Target: a minimum optical phonon frequency of 110.9 cm⁻¹, within 5.0 cm⁻¹, among 9 crystals of space group R-3. Candidates are run one by one with PET-MAD-S 1.6+D3(BJ) in UPET 0.3.1.

The table lists the mean nearest-neighbour distance of every candidate, taken from earlier calculations.

```
candidate	mean nearest-neighbour distance (Å)
NaTaO3	1.998
KTaO3	2.075
LiAsH6	1.649
Ba3WO6	2.137
Na2MoSnO6	2.002
InGeTe3	2.628
LiAsCl6	2.309
MgSbSe3	2.547
AlGaO3	1.874
```

Earlier results for crystals of space group R-3 show that those with a larger mean nearest-neighbour distance mostly have a lower minimum optical phonon frequency. This guides the choice here. Calculated first, KTaO3 has a minimum optical phonon frequency of 85.7 cm⁻¹. The result falls short, so the search moves to a smaller mean nearest-neighbour distance: NaTaO3 (1.998 Å) yields 104.4 cm⁻¹. Too low. Next comes AlGaO3, with a smaller mean nearest-neighbour distance of 1.874 Å, giving 185.3 cm⁻¹. Outcome: no match. The results and the search rule set a window for mean nearest-neighbour distance from 1.874 Å to 1.998 Å. No untried candidate lies in the window. The closest result was 104.4 cm⁻¹, for NaTaO3.